### A target maximum zone-centre phonon frequency without LO shift among crystals that contain selenium

We screen 9 crystals that contain selenium for a maximum zone-centre phonon frequency without LO shift of 428.4 cm⁻¹, with a tolerance of 10.0 cm⁻¹. Each calculation uses PBEsol in VASP 6.6.1 and treats a single candidate.

For each candidate, the volume per atom is known from previous calculations. These values are shown below.

<table>
<tr><th>candidate</th><th>structure</th><th>volume per atom (Å³)</th></tr>
<tr><td>NaCuSe</td><td>P4/nmm</td><td>18.415</td></tr>
<tr><td>NaCu4Se3</td><td>P4/mmm</td><td>17.724</td></tr>
<tr><td>Rb4ZrSe4</td><td>P-43m</td><td>36.882</td></tr>
<tr><td>ZrHfTi2Se8</td><td>P422</td><td>22.089</td></tr>
<tr><td>SrHfSb2Se2</td><td>P4mm</td><td>25.025</td></tr>
<tr><td>Mg2ScSe3F</td><td>P-6m2</td><td>18.092</td></tr>
<tr><td>CdSe</td><td>P4_2/mnm</td><td>29.747</td></tr>
<tr><td>Cu3PSe2S2</td><td>C2</td><td>18.351</td></tr>
<tr><td>Gd2SeO2</td><td>P-3m1</td><td>17.537</td></tr>
</table>

Earlier results for crystals that contain selenium show that a larger volume per atom mostly goes with a lower maximum zone-centre phonon frequency without LO shift. This trend guides the choice of candidates.

1. ZrHfTi2Se8 is calculated first. The result is 291.4 cm⁻¹.
2. The result is too low. We therefore pick a crystal with a smaller volume per atom: Gd2SeO2, at 17.537 Å³. It gives 432.5 cm⁻¹.

The target, 428.4 cm⁻¹, is thus met by this crystal. In total the search took two runs.